**Share of Zn replaced by Cd as a control on the mean nearest-neighbour distance of MgZn2O3 (Cm)**

For MgZn2O3 (Cm), the question is which share of Zn replaced by Cd yields a mean nearest-neighbour distance of 2.067 Å within 0.005 Å. Calculations with PBEsol, carried out in VASP 6.6.1, provide the answer. Calculations are available only at the following settings: 0, 25, 50, 75 and 100 %.

The search opens with a run at 25 %, which gives 1.987 Å.

The value lies below the target. Since one run alone cannot show the direction, we try 75 % next and obtain 2.026 Å.

The change was in the right direction but too small, so we go on to 100 % and obtain 2.065 Å.

This meets the target of 2.067 Å within the tolerance, which concludes the search after three runs.

The following table summarizes each of the runs described above, in order of execution.

| share replaced (%) | mean nearest-neighbour distance (Å) |
|---|---|
| 25 | 1.987 |
| 75 | 2.026 |
| 100 | 2.065 |